Search over strain along [100] under uniaxial stress for a target density of MgZnO2 (P4/mmm)

Calculations (rigid-ion Morse, LAMMPS) are used to find at which strain along [100] under uniaxial stress the density of MgZnO2 (P4/mmm) equals 5.44 g/cm³, to within 0.01 g/cm³. Calculations can be carried out at -4.5, -3, -1.5 and 0 % and at no other settings.

At −3 %, 5.52 g/cm³ is obtained. Because stretching a crystal usually lowers its density, and the value obtained so far is too high, the search was moved to −1.5 %. This run gave 5.48 g/cm³. The last two runs, joined by a straight line, put the target near 0.0 %. At 0 %, the nearest available setting, 5.44 g/cm³ is obtained. The target of 5.44 g/cm³ is met at 0 % (5.44 g/cm³). Total: three runs.